## Finding the share of Ta replaced by Nb at which TaSi2 (P6_222) reaches a target density

At which share of Ta replaced by Nb does the density of TaSi2 (P6_222) come to 5.631 g/cm³, within 0.200 g/cm³? This was determined from PBE calculations in VASP. Within this study, runs can be made at 0, 33.3, 66.7 and 100 % and at no other setting.

At 66.7 %, the initial calculation yields 6.720 g/cm³.

This is too high. Since one run does not show which direction to take, a second run was made at 0 %, giving 8.948 g/cm³.

Linear estimation from the last two results places the target near 99 %, so we ran 100 %, which yields 5.609 g/cm³.

Since this result is within the tolerance, no further runs were needed. In total, the search took three runs.